Of 14 crystals of space group P-3m1, the one whose volume per atom equals 35.13 Å³ to within 0.80 Å³ is to be identified. Calculations are done singly, with PBE using the unnamed plane-wave code. For all candidates, the mean atomic mass is available in advance. The values are as follows.

| candidate | mean atomic mass (u) |
|---|---|
| Bi6Te | 197.4 |
| ZrPd2Se5 | 87.4 |
| Mg5ZnO6 | 23.6 |
| Cd3O2 | 73.8 |
| LiGe2As3 | 62.8 |
| ZnCd2O3 | 56.4 |
| Lu2Se3 | 117.4 |
| Ni3F2 | 42.8 |
| Zn3S5 | 44.6 |
| AlRu4 | 86.3 |
| ZrBr5 | 81.8 |
| Al2N3 | 19.2 |
| Na2Se3 | 56.6 |
| ZrTi2B3 | 36.6 |

Among crystals of space group P-3m1, a higher mean atomic mass has in earlier results mostly gone with a larger volume per atom, and the selection is made accordingly.

The search began with ZnCd2O3. Its volume per atom came out as 12.36 Å³.

Too low. Following the rule of thumb, Bi6Te was chosen next for its higher mean atomic mass of 197.4 u, and it gave 35.11 Å³.

This identifies the crystal in question, and no further candidates were examined.